# Adjustment of the lattice parameter b of Ga3In2As3P2 (Imm2) by variation of pressure

The target is a lattice parameter b of 4.017 Å ± 0.003 Å for Ga3In2As3P2 (Imm2). The pressure is varied, and each setting is evaluated with LDA in CP2K. The runs are restricted to the settings 0, 1, 2 and 4 GPa.

The first setting tested was 2 GPa, giving 4.000 Å. It is known that pressure usually shortens the lattice parameters. Because the current value is too low, 1 GPa was chosen next, and it yielded 4.017 Å. The target of 4.017 Å is thereby met within the tolerance, and the search was stopped.